Using the unnamed code and HSE06, we search for the biaxial strain in the (11-20) plane at which Ir (hcp) reaches a maximum zone-centre phonon frequency without LO shift of 155.5 cm⁻¹ within 3.0 cm⁻¹. Calculations are available only at the following settings: 0, +1.2, +2.4 and +3.6 %.

We begin at 0 % and obtain 193.2 cm⁻¹. Here the first result is too high, and it came from an extreme setting. That leaves settings on one side only. Taking +1.2 % next, we obtain 176.2 cm⁻¹.

From a linear estimate based on the last two results, the target lies near +2.7 %. At +2.4 %, the closest setting, the result is 156.8 cm⁻¹. With this result inside the tolerance, the search ends after three runs.

All of the runs discussed in the steps above are summarised in the table that follows, in the order they were made.

```
strain (%)  max. phonon at Γ, no LO shift (cm⁻¹)
0                                          193.2
1.2                                        176.2
2.4                                        156.8
```